We run GPAW 26.7.0 with PBEsol on ZnSiN2 (R-3m) and change the biaxial strain in the (11-20) plane until the minimum direct gap lands on 2.80 eV, within 0.02 eV. The runs are limited to -2, -1, 0, +1 and +2 %, and nothing in between.

Our first try is at +2 %, and it comes out at 2.50 eV. Starting at an end of the range, we get a value that is too low. That leaves one direction to search in. 0 % comes next and gives 2.77 eV.

We move in the right direction, just not far enough. Next comes -2 %, and it gives 2.85 eV. Fitting a straight line to the last two results, we land at roughly -0.7 %. The closest setting is -1 %, and there we get 2.81 eV. We now hit 2.80 eV within the tolerance, which finishes the search after four runs.